Looking through crystals that contain sulfur for a wanted band gap

Candidates: 12 crystals that contain sulfur. Wanted: a band gap of 1.59 eV, allowing 0.09 eV. Each is calculated in turn with PBE in VASP. Geometries: taken from a prior relaxation with r2SCAN.

Candidates with their known mean atomic mass:

| candidate | mean atomic mass (u) |
|---|---|
| Pb4TeSeS2 (C2/m) | 137.44 |
| HgSO4 (Pmn2_1) | 49.44 |
| CuPtTeS (I-4m2) | 104.57 |
| ZnCd5Se3S3 (P3m1) | 80.04 |
| Mg2SnPbS4 (Cmmm) | 62.84 |
| PbSbS2Br (C2/m) | 94.60 |
| Hg6TeSe3S2 (P2) | 136.01 |
| Cd3PbS4 (Pm-3m) | 84.08 |
| Li4Cd2GeSnS8 (Pm) | 43.77 |
| ZnAg2SnS4 (Pmn2_1) | 66.01 |
| CsCuMoS4 (F-43m) | 60.09 |
| BaNa2S2 (P-3m1) | 49.49 |

Earlier results for crystals that contain sulfur show that those with a higher mean atomic mass mostly have a smaller band gap. Used this to choose the next candidate.

1. Run 1: Li4Cd2GeSnS8, with a band gap of 2.18 eV.
2. Too high, so next a crystal with a higher mean atomic mass: Mg2SnPbS4 (mean atomic mass 62.84 u), which gives 0.00 eV.
3. The last two results, joined by a straight line, meet the target at a mean atomic mass of about 48.93 u. Of the remaining crystals, HgSO4 (49.44 u) is closest. It gives 1.51 eV.

This is the crystal sought (target 1.59 eV). Search stopped after three runs.